The thickness of a film with (110) faces at which the minimum direct gap of CdTe (zinc blende) reaches 1.380 eV, within 0.020 eV, is determined from calculations with PBE in the unnamed plane-wave code. Runs are possible at 7, 9.4, 11.7 and 14 Å only, and no other settings were considered.

Starting at 14 Å, the calculation yields 1.158 eV.

Since the value at the extreme setting used first was too low, the search was continued on the only remaining side, with 11.7 Å. A value of 1.246 eV was obtained.

Although the last step was in the correct direction, it was too small. A run at 9.4 Å, further along, yields 1.387 eV.

This result meets the target within the tolerance. The search was accordingly concluded, three runs having been made in all.